**The density across crystals that contain carbon and the search for a chosen value**

The aim is to identify, among 13 crystals that contain carbon, one with a density of 2.725 g/cm³ within 0.300 g/cm³, and to this end the candidates are calculated one at a time with PBE in VASP.

The search can draw on the mean atomic mass, known for every candidate and set out in the table below.

| candidate | structure | mean atomic mass (u) |
|---|---|---|
| TaNb3B3C | R3m | 63 |
| Zr2HfCN2 | I4/mmm | 67 |
| Al2CO | Ima2 | 20 |
| NaLiCO3 | C2/m | 15 |
| Li6TeC | P-6m2 | 23 |
| TiNbSiC | P4/mmm | 45 |
| NbVBC | R3m | 42 |
| HfTi3CN3 | Amm2 | 47 |
| Hf4P4C | I4/mmm | 94 |
| Zr5CN4 | I4/m | 52 |
| Ga2BC2 | I4/mmm | 35 |
| GaBC | P-6m2 | 31 |
| GePbC2 | P6_3mc | 76 |

For crystals that contain carbon, earlier results indicate that a higher mean atomic mass mostly comes with a higher density. This relation is used to direct the search. The first candidate is GaBC, and its density is calculated to be 4.671 g/cm³. With the value too high, the next choice is NaLiCO3, which has a lower mean atomic mass of 15 u and gives 2.173 g/cm³. Drawing a straight line through the two most recent results places the target near a mean atomic mass of 19 u, so Al2CO, the closest of those left at 20 u, is calculated next and yields 2.933 g/cm³. With this result, the crystal in question is identified as the one that was sought, after three runs in total.